At which pressure does CdO (rock salt) attain a density of 8.09 g/cm³, to within 0.07 g/cm³? This was determined from PBE calculations performed with the unnamed plane-wave code. Calculations are available only at the following settings: -2, -1, 0, 3, 7, 15, 30, 50 and 100 GPa.

The search started at 50 GPa with a result of 9.90 g/cm³. Because pressure raises the density, a value that is too high indicates on which side the target lies. The next run was therefore made at 3 GPa and yielded 8.05 g/cm³. With the target of 8.09 g/cm³ reproduced within the tolerance, the search is complete.